At which biaxial strain in the (0001) plane does the volume per atom of Al3InAs2P2 (R3m) reach 22.633 Å³, within 0.030 Å³? Calculations with GFN1-xTB in tblite are used to find out. Only the settings -2.25, -1.5, -0.75 and 0 % can be computed.

At −1.5 %, the starting point, the result is 22.193 Å³. The current result is too low, and stretching a crystal usually gives it more volume. This points to −0.75 % as the next setting. The run there gives 22.413 Å³.

The last two runs, joined by a straight line, meet the target near 0.00 %. Of the available settings, 0 % is closest. It gives 22.632 Å³. With 22.632 Å³ at 0 %, the requirement is satisfied. In total, three runs were made.